**Selection of a crystal with a given band gap from a set of crystals with the wurtzite structure**

Calculations with HISS in the unnamed code are used to find, among 12 crystals with the wurtzite structure, a crystal whose band gap equals 7.143 eV to within 0.200 eV. Only one candidate is calculated at a time.

The volume per atom of each candidate, known from earlier calculations, is listed in the following table.

```
candidate,volume per atom (Å³)
ZnS,19.600
CdSe,28.504
GaAs,22.438
BeO,6.760
BAs,13.393
CdO,15.998
BN,5.764
HgSe,28.847
GaN,11.137
BP,11.460
MgS,22.511
MgO,11.670
```

Earlier results for crystals with the wurtzite structure show that those with a larger volume per atom mostly have a smaller band gap. This was used to guide the choice of candidates.

The search is started with MgS, which gives 5.133 eV. With the result below the target, ZnS is selected next for its smaller volume per atom of 19.600 Å³. This yields 4.000 eV. The result for ZnS moved away from the target, contrary to the rule of thumb, so the volume per atom alone does not determine the outcome. The search is continued. As the value falls short of the target, a candidate with a smaller volume per atom is chosen, namely BP (11.460 Å³), which yields 1.970 eV. Contrary to the expected trend, the value for BP lies further from the target. This shows that the volume per atom is not the only relevant factor, and further candidates are calculated. Since the value is too low, the search moves to a smaller volume per atom. For BN, with 5.764 Å³, 7.281 eV is obtained. BN meets the target with 7.281 eV, after four runs.